# Biaxial strain in the (10-10) plane required for a given maximum zone-centre phonon frequency without LO shift of Al3AsP2 (P3m1)

At what biaxial strain in the (10-10) plane does Al3AsP2 (P3m1) have a maximum zone-centre phonon frequency without LO shift of 411 cm⁻¹, within 2 cm⁻¹? Calculations with GFN1-xTB in tblite 0.8.0 answer this. Runs exist for 0, +0.75, +1.5 and +2.25 % only.

A first calculation at 0 % returns 414 cm⁻¹. Too high a value at the very first setting, which lies at one end of the range, leaves settings on one side only. Of these, +0.75 % is tried next and gives 405 cm⁻¹. No setting meets the target. Neighbouring settings 0 % and +0.75 % give results on either side of 411 cm⁻¹, both outside the tolerance. Of the two, 0 % comes closest with 414 cm⁻¹, and a linear interpolation places the target at about +0.25 %.